Which of 16 crystals that contain nitrogen has a band gap of 1.592 eV, within 0.080 eV, is examined here with LDA in SIESTA, the band gap being calculated for one candidate at a time. The calculations were carried out on structures that had already been relaxed with rev-vdW-DF2.

Each candidate's mean atomic mass, already known, is given in the table below.

```
candidate  structure  mean atomic mass (u)
Al3B2AsN6       P3m1                 21.79
InBN2          P-6m2                 38.41
GaB5As3N3      P-6m2                 32.55
BN         NiAs type                 12.41
GaInBN3         P3m1                 39.56
GaBPN           P3m1                 31.38
GaBSbN3         P3m1                 40.72
AlIn3B2N6       Amm2                 39.76
B6SbN5           R32                 21.39
InB7N8          Cmm2                 18.91
InB2N3          R-3c                 29.74
AlB3AsN3        Imm2                 22.04
BSbN2          P-3m1                 40.15
B7SbN8          Amm2                 19.34
ScB7N8          Cmm2                 14.54
MnSnN2          P3m1                 50.42
```

For crystals that contain nitrogen, it is known from earlier results that the band gap is mostly smaller where the mean atomic mass is higher. This relation served as a guide in the search.

The search is begun with B6SbN5, giving 0.672 eV. The result lies below the target. Accordingly, BN, whose mean atomic mass of 12.41 u is lower, is calculated next and gives 1.625 eV. The target of 1.592 eV is reached within the tolerance, and the search was completed after two runs with this crystal.